Biaxial strain in the (010) plane and the strain normal to the plane of AgBi2 (Cmcm): locating a target value

The task is to find the biaxial strain in the (010) plane at which AgBi2 (Cmcm) has a strain normal to the plane of 1.726 %. A deviation of 0.400 % is allowed. Each run is a calculation with PBEsol, done in the unnamed code. A calculation is possible at -2.4, -1.2, +1.2 and +2.4 %, but at no other setting.

The first setting is −2.4 %. The value there is 4.689 %. We have a value that is too high. It is known that a crystal that is stretched in a plane usually gets thinner across it. This points to +1.2 % as the next setting. That run gives −1.513 %. A linear estimate from the last two runs gives about −0.7 %. The nearest available setting is −1.2 %. There we get 1.866 %. The target of 1.726 % is reached within the tolerance. The search ends after three runs.